Target: a band gap of 0.891 eV for MgZn2CdO4 (R3m), within 0.005 eV. I vary the strain along [0001] under uniaxial stress and calculate with r2SCAN, using VASP 6.6.1. I have no settings other than -2, -1, 0, +1 and +2 % to work with.

Starting point 0 %. Result: 0.866 eV.

The value is too low, and one run gives no direction. Second run at −1 %: 0.889 eV.

This result is within the tolerance, so no further runs are needed.